### Which of the crystals that contain manganese has the wanted volume per atom

Among 10 crystals that contain manganese, we look for a volume per atom of 8.37 Å³, within 0.30 Å³. Calculations with SevenNet-l3i5 in SevenNet 0.13.0 test the candidates one after another. For every candidate, the mean atomic mass is known in advance:

```
candidate      structure  mean atomic mass (u)
Rb2MnHgF6          Fm-3m                 54.05
MnRu5Sn6            C2/m                106.05
Mn2Sn           P6_3/mmc                 76.20
MnCoSe      half-Heusler                 64.28
Mn2AgPdAs2         P-4m2                 79.00
MnFeCo3Ni3         P-4m2                 57.96
LaMnRuSi2          I-4m2                 70.22
MnCrAs2           Pmc2_1                 64.19
MnB                 Pnma                 32.87
Lu2Mn2O7           Fd-3m                 51.98
```

Among crystals that contain manganese, a higher mean atomic mass mostly goes with a larger volume per atom. Earlier results show this. We use it to pick the next candidate. The search begins with MnCrAs2. It gives 14.65 Å³. Too high. We move to a lower mean atomic mass and pick MnB (32.87 u). The result is 8.55 Å³. It meets the tolerance. This crystal is the answer, found after two runs.